The minimum direct gap of Si4SnC5 (R3m) is to reach 2.164 eV, within 0.020 eV, by choice of the biaxial strain in the (11-20) plane. Runs use GFN1-xTB in tblite. The available settings are limited to 0, +1.2, +2.4 and +3.6 %.

Starting at 0 % gives 2.589 eV.

Run one, at the limit of the range, gave too high a value, which leaves the settings on one side. Of these, +2.4 % is next and yields 2.328 eV.

Taking the last two runs as a straight line, the target falls at about +3.9 %. The closest setting available, +3.6 %, yields 2.167 eV.

That is close enough to the target, so the search stops here.

Each run described above appears in the following table, in chronological order.

```json
[
  {"strain (%)": 0, "minimum direct gap (eV)": 2.589},
  {"strain (%)": 2.4, "minimum direct gap (eV)": 2.328},
  {"strain (%)": 3.6, "minimum direct gap (eV)": 2.167}
]
```